For TaNb (CsCl type), the aim is to find the share of Ta replaced by Mo at which the lattice parameter a comes to 4.5806 Å within 0.0080 Å. Calculations with PBEsol, carried out in GPAW 26.7.0, settle the matter. The calculations, however, can be carried out only at the settings 0, 33.3, 66.7 and 100 %, and the answer must therefore be sought among these values.

A first calculation at 33.3 % yields 4.6067 Å. Being too high, this calls for a change of setting, but its direction cannot be told from one run. A second run at 0 % gives 4.6352 Å. Taking the last two results as lying on a straight line gives an estimate of about 64 % for the target. The closest setting available is 66.7 %, where the calculation gives 4.5663 Å. With 33.3 % and 66.7 % adjacent among the available settings and their results lying on opposite sides of 4.5806 Å, no setting remains that could satisfy the tolerance. The nearest result, 4.5663 Å, comes from 66.7 %. A linear estimate between the two suggests that the target would be met at about 55 %.